For Si (diamond), the volume per atom depends on the share of Si replaced by Ge. We look for the setting that gives 22.60 Å³, within 0.20 Å³, using PBE in CP2K. The available settings are limited to 0, 25, 62.5, 87.5 and 100 %. Other settings cannot be computed.

At 100 %, the starting point, the value comes out as 24.05 Å³.

The first setting tried was the outermost one available. The value it produced was too high. Only one direction is left open. The next run uses 87.5 % and returns 23.51 Å³.

Following the straight line through the last two runs leads to about 66 %. So the next run is at 62.5 %, which yields 22.48 Å³.

This is within the tolerance of the target, so the search ends after three runs.

The runs described so far are gathered below. Each row is one run, listed in the order in which it was made.

| share replaced (%) | volume per atom (Å³) |
|---|---|
| 100 | 24.05 |
| 87.5 | 23.51 |
| 62.5 | 22.48 |